I want to know at what pressure the mean nearest-neighbour distance of ZrPbSeO2 (P4/mmm) comes to 2.377 Å, within 0.004 Å, and I determine this from PBE calculations run in CP2K 2026.2. For this check, calculations are possible at 0, 3, 6 and 12 GPa only, and I cannot add intermediate settings.

The first run, at 0 GPa, gives 2.397 Å. It is known that pressure usually brings the atoms closer together. The value I have is too high, so I stepped to 6 GPa on the appropriate side and obtained 2.357 Å. The straight line through the last two results meets the target at about 3.0 GPa. At 3 GPa, the closest setting, the result is 2.376 Å. This value is acceptable, and I stopped the search.